### Control of the transverse strain of CoNiSiGe (Pmc2_1) by way of the strain along [010] under uniaxial stress

The aim is to find the strain along [010] under uniaxial stress at which CoNiSiGe (Pmc2_1) has a transverse strain of 0.686 %, to within 0.060 %. Each run uses PET-OMat-S in UPET. Calculations are available only at -1.5, -0.75, +0.75 and +1.5 %.

Starting at +0.75 %, the calculation returns −0.241 %. The value so far is too low. Since a crystal that is stretched in one direction usually shrinks across it, the next setting is −1.5 %. It gives 0.646 %. The target was 0.686 %. This result is within the tolerance, so no further run is needed.